The aim is to identify the biaxial strain in the (010) plane for which Ga8GeSnO16 (P-1) exhibits a band gap of 2.997 eV within 0.010 eV. The calculations employ r2SCAN as implemented in VASP. The available runs are restricted to settings of -3, -2, -1 and 0 %.

A first calculation is made at 0 %, giving 2.836 eV.
A result that is too low at the outermost setting leaves only one direction open. The subsequent run therefore used -1 %, for which the value was 2.926 eV.
A straight line through the last two runs reaches the target at approximately -1.8 %. The nearest available setting, -2 %, gives 3.002 eV.
This value lies within the tolerance, and the search therefore ends after three runs.

The following table summarises all runs in the order in which they were performed.

| strain (%) | band gap (eV) |
|---|---|
| 0 | 2.836 |
| -1 | 2.926 |
| -2 | 3.002 |